A target in-plane stress of 5.449 GPa, with a tolerance of 0.500 GPa, is set for AlGa3In2N6 (P3m1). The required biaxial strain in the (11-20) plane is located by calculations with PET-MAD-S 1.6 in UPET 0.3.1. The available settings are limited to -1.6, -0.8, +0.8 and +1.6 %.

A value of 2.670 GPa results from the initial run at +0.8 %. The value obtained so far is too low. Since more stretching needs more tensile stress, +1.6 % was run next, and 5.306 GPa was obtained. The result is close enough to 5.449 GPa, so the search is ended. In total, two runs were made.